Among 8 crystals of space group Pnma, a crystal with a minimum direct gap of 2.774 eV, within 0.060 eV, is sought. Each minimum direct gap comes from an rVV10 calculation in the unnamed plane-wave code, done one candidate after another.

Each candidate's mean nearest-neighbour distance, known from earlier calculations, is given in the following table.

| candidate | mean nearest-neighbour distance (Å) |
|---|---|
| HgO | 2.0770 |
| BiSeBr | 2.9066 |
| Te2C | 1.9337 |
| BiSBr | 2.8062 |
| BiTeBr | 3.0743 |
| CS2 | 1.5648 |
| H4SeCN2 | 1.1744 |
| MoO3 | 1.7773 |

Among crystals of space group Pnma, a larger mean nearest-neighbour distance has mostly gone with a smaller minimum direct gap in earlier results. The search uses this as a guide.

Starting with HgO, the minimum direct gap comes out as 1.398 eV. H4SeCN2 follows, as its mean nearest-neighbour distance of 1.1744 Å is smaller and the last result was too low. The result is 2.758 eV. With the target of 2.774 eV met within the tolerance, this crystal is the one that was looked for.